The task is to find the pressure at which BaSrZrHfO6 (P2/m) has a change in volume per atom of -1.9 %, within 0.2 %. Calculations with r2SCAN in the unnamed plane-wave code provide the answer. You can run the calculation only at 2, 4, 6 and 8 GPa.

A first calculation at 8 GPa gives -4.5 %. The first value is too low, and the setting behind it already lies at the edge of the range. The remaining candidates all lie on one side, and 4 GPa comes next. It yields -2.4 %. That step helps but falls short, so you go on to 2 GPa, which yields -1.2 %. No setting reaches the target of -1.9 %. The neighbouring settings 2 GPa and 4 GPa give results on either side of it, but neither lies within the tolerance. The closer one is 4 GPa, with -2.4 %. A straight line between the two results crosses the target at about 3.2 GPa.